# Adjusting thickness of a film with (11-20) faces to set the mean nearest-neighbour distance of NbW2CN2 (P-6m2)

The question is at which thickness of a film with (11-20) faces the mean nearest-neighbour distance of NbW2CN2 (P-6m2) equals 2.098 Å, to within 0.002 Å. It is answered by LDA calculations carried out in VASP 6.6.1. Runs are available only at the following settings: 4.3, 5.8, 7.2 and 8.7 Å.

The initial calculation at 4.3 Å yields 2.066 Å. The initial run, at the outermost available setting, gave a value that is too low. One side of the range is left. 7.2 Å is tried next and yields 2.099 Å. The search is terminated: the tolerance is satisfied after two runs.